At which biaxial strain in the (001) plane does the mean nearest-neighbour distance of Al4AsP3 (Cm) come to 2.419 Å, within 0.001 Å? This was determined from PBE calculations in Quantum ESPRESSO. Apart from 0, +1.2, +2.4 and +3.6 %, no settings are accessible to the runs.

A first calculation was made at 0 %, giving 2.392 Å. The value so far is too low. Since stretching a crystal usually moves its atoms apart, the next run uses +1.2 %, which gives 2.404 Å. The linear estimate based on the last two points is about +2.7 %. Since +2.4 % is the nearest setting that can be used, it was run next and yields 2.412 Å. From a straight line through the two most recent results, the target should be met near +3.5 %. The run was made at +3.6 %, the nearest possible setting, giving 2.418 Å. The target of 2.419 Å is thus met within tolerance, and the search stops here.